From 8 films that contain nitrogen, a crystal is to be identified whose ionisation energy is 5.70 eV, within 0.06 eV. The ionisation energy is obtained one candidate at a time from vdW-DF2 calculations in SIESTA. All calculations use crystal structures that had previously been relaxed with PBE. The band gap of each candidate is known from earlier calculations and is listed below.

| candidate | crystal structure | film | band gap (eV) |
|---|---|---|---|
| BN(10-10) | wurtzite | 8.8 Å | 4.0 |
| B2PN(11-20) | R3m | 5.8 Å | 1.4 |
| ScInN2(010) | C2/m | 6.5 Å | 0.4 |
| ZnGeN2(11-20) | R3m | 6.4 Å | 0.7 |
| Ga2PN(11-20) | P3m1 | 3.6 Å | 2.2 |
| MgSiN2(010) | Pna2_1 | 16.2 Å | 3.1 |
| Sc5GaN6(100) | C2/m | 6.8 Å | 0.8 |
| MgSnN2(11-20) | P3m1 | 8.6 Å | 0.2 |

The choice is guided by earlier results for films that contain nitrogen: where the band gap is larger, the ionisation energy is mostly higher as well.

1. The first crystal calculated is BN(10-10), with a result of 6.70 eV.
2. To lower the result, the search moves to a smaller band gap: Ga2PN(11-20), with 2.2 eV, gives 5.53 eV.
3. The result lies below the target. The next choice is therefore MgSiN2(010), whose band gap of 3.1 eV is larger. Its result is 5.64 eV.

The search is thus complete: this crystal meets the requirement within the tolerance.